Search among crystals of space group I4mm for a crystal with a given net spin moment per atom

Using VASP with PBE, I determine which of 9 crystals of space group I4mm has a net spin moment per atom of 0.718 μB, to within 0.050 μB, by calculating one candidate after another.

Before starting, I collect the known density of states near the Fermi level of each candidate from earlier calculations in a table.

| candidate | DOS within 0.2 eV of the Fermi level (states/eV per atom) |
|---|---|
| KLaMoO4 | 0.303 |
| ZrHfCrN3 | 0.337 |
| SmPtSi3 | 1.774 |
| Fe2Co2Ni3 | 1.000 |
| Fe2Co2Pt3 | 0.839 |
| ZrTiCrN3 | 0.400 |
| K2OsI5Br | 0.577 |
| Fe2Co2Pd3 | 0.865 |
| Co3Ni2W2 | 1.061 |

In earlier results for crystals of space group I4mm, the ones with a higher density of states near the Fermi level have mostly shown a larger net spin moment per atom. This guides which candidate I try next.

For the first candidate, SmPtSi3, the result is 1.124 μB. With the result above the target, I go to a lower density of states near the Fermi level and calculate Co3Ni2W2 (1.061 states/eV per atom). It gives 0.720 μB. At 0.720 μB, Co3Ni2W2 meets the target of 0.718 μB. I needed two runs.